# On the share of Te replaced by Se needed for a given lattice parameter c in Mg5HgTe5S (Cm)

The question here is the share of Te replaced by Se at which Mg5HgTe5S (Cm) attains a lattice parameter c of 10.349 Å, within 0.030 Å, and it is answered by calculations with PBEsol in SIESTA. Runs could be performed at 0, 40, 60, 80 and 100 % and at no other settings.

At 60 %, the first run yields 10.238 Å.

Too low as it stands, the result leaves the direction open, so the next run is placed at 40 %. It gives 10.330 Å.

The result falls within the tolerance, which concluded the search.